On the biaxial strain in the (111) plane required for a given in-plane stress of Cs2NaMoF6 (Fm-3m)

To find the biaxial strain in the (111) plane at which Cs2NaMoF6 (Fm-3m) has an in-plane stress of 1.3 GPa (within 0.2 GPa), I ran a series of PBE calculations in the unnamed code. Please keep in mind that only -2.4, -1.2, +1.2 and +2.4 % can be computed. Intermediate settings are not accessible.

At −1.2 %, the calculation gives −0.8 GPa. Because more stretching needs more tensile stress, and the current value is too low, the appropriate next step is +1.2 %. The run there gives 0.7 GPa. Drawing a straight line through the two most recent points puts the target near +2.2 %, so the next run is at +2.4 %, the closest setting available, and it yields 1.4 GPa. The result is within the tolerance, which ends the search after three runs.